**Dependence of the lattice parameter a of HgS (zinc blende) on share of Hg replaced by Pb**

To locate the share of Hg replaced by Pb that brings the lattice parameter a of HgS (zinc blende) to 5.968 Å (tolerance 0.005 Å), we carried out a series of HSE06 calculations with VASP 6.6.1. Calculations are available only at the following settings: 0, 3.7, 6.25 and 12.5 %.

The first setting, 0 %, gives a value of 5.922 Å. The first run used the extreme setting and returned a value that was too low. This left settings on a single side of it, of which 6.25 % was tried next. The result was 5.969 Å. The tolerance is thus satisfied, and the search terminates after two runs. Interpolated between the runs, exactly 5.968 Å would be attained at roughly 6.12 %.